I look for the strain along [001] under uniaxial stress that gives BiSb3Te5Se (R3m) a transverse strain of 0.413 %, within 0.040 %. Method: PBE+D3(BJ), run in the unnamed plane-wave code. Runs are possible at -1.5, -0.75, +0.75 and +1.5 % only.

I start at +1.5 %. It gives -0.387 %. I need to correct a value that is too low. Given that a crystal that is stretched in one direction usually shrinks across it, the setting to try is +0.75 %. It yields -0.221 %. The last two points, joined by a straight line, put the target near -2.11 %. Closest available: -1.5 %. It gives 0.429 %. This is close enough to 0.413 %. The search ends after three runs.

All runs described above are listed below in the order I made them.

| strain (%) | transverse strain (%) |
|---|---|
| 1.5 | -0.387 |
| 0.75 | -0.221 |
| -1.5 | 0.429 |